To find which of 10 crystals of space group I-4m2 has an effective electron mass of 0.461 mₑ within 0.010 mₑ, calculations with mBJ in VASP were carried out candidate by candidate. Before the present calculations, all structures had been relaxed using PBE. Values of the minimum direct gap, obtained in earlier calculations, are available for all candidates and are listed below.

```
candidate   minimum direct gap (eV)
Cd5Te3Se2                      1.56
RbCd2AsS                       0.84
In3As2P                        0.65
HfSi2GeO8                      2.77
HfSi2SnO8                      4.25
Zn5Te3Se2                      2.17
Mg5TeSe2S2                     3.23
Be4CdSe5                       3.22
Cd5TeSe2S2                     1.67
Hf2SiPbO8                      3.18
```

Earlier results for crystals of space group I-4m2 show that those with a larger minimum direct gap mostly have a larger effective electron mass. This relation was used to guide the choice of candidates. A value of 0.187 mₑ was obtained for the first candidate, Cd5TeSe2S2. A crystal with a larger minimum direct gap was needed after this low value, and Hf2SiPbO8, at 3.18 eV, was calculated, giving 0.866 mₑ. By a linear estimate from the two latest results, the target corresponds to a minimum direct gap of about 2.28 eV. The closest remaining candidate, Zn5Te3Se2 at 2.17 eV, yielded 0.179 mₑ. A straight line through the last two results places the target at a minimum direct gap of about 2.58 eV. Of the remaining candidates, HfSi2GeO8 comes nearest (2.77 eV), and it gave 0.461 mₑ. This crystal was therefore identified as the one sought, after four runs.